The aim is to find the pressure at which the band gap of SiGe2SnO8 (P3) reaches 5.03 eV, within 0.01 eV. Calculations with HSE06@PBE in GPAW are used to answer this. Structural relaxation was done separately, with PBE, before the properties were calculated. Calculations are available only at the settings 0, 5, 10 and 15 GPa.

A first calculation at 0 GPa gives a value of 4.77 eV.
The result of the first run, made at an end of the range, is too low. Only settings on one side are left, and 5 GPa comes next, giving 4.95 eV.
A further step in the same direction is needed, as the target was not yet reached. At 10 GPa, the result is 5.01 eV.
The last run came closer but fell short, so the setting is moved further, to 15 GPa. This gives 5.04 eV.
This is close enough to the target of 5.03 eV, and the search stops.
An interpolation between the calculated points places the exact value of 5.03 eV at roughly 13.33 GPa.